This part looks for a crystal among 11 crystals that contain barium whose formation energy is -1.6284 eV/atom, with a tolerance of 0.0700 eV/atom. Candidates are calculated one after the other with MACE-MPA-0, using MACE. The following table shows the volume per atom of the candidates, which is known from earlier calculations.

```
candidate,structure,volume per atom (Å³)
BaSrCuO3,Pmmm,16.33
BaSrPt2O6,P-6m2,15.45
Ba4Zn3CdSe4O4,Pm,23.75
BaSrHfTiO6,Pmm2,13.77
Ba2SrZr3O9,P-3m1,15.21
Ba2SrHf3O9,P4/mmm,14.64
Ba2ScNbO6,P4/mmm,14.57
Ba2CdOsC6,Fm-3m,16.81
BaSrZrNbO6,Pmmm,14.51
Ba2Zr7O16,R-3,13.64
BaSrScNbO6,R3,14.05
```

Previous results for crystals that contain barium indicate that the formation energy is mostly higher where the volume per atom is larger. This relation guided the search. Starting with BaSrHfTiO6, the formation energy comes out as -3.3868 eV/atom. This is too low, so the next candidate has a larger volume per atom: Ba2CdOsC6, with 16.81 Å³. It gives 1.5980 eV/atom. A straight line through the two latest results points to a volume per atom near 14.84 Å³. The remaining candidate closest to this is Ba2SrHf3O9 (14.64 Å³). The calculation yields -3.5255 eV/atom. A linear estimate points to a volume per atom of about 15.44 Å³. Among the remaining crystals, BaSrPt2O6 is closest (15.45 Å³). For it, -1.5846 eV/atom is found. This is within the tolerance of the target, so this crystal is the one that was looked for.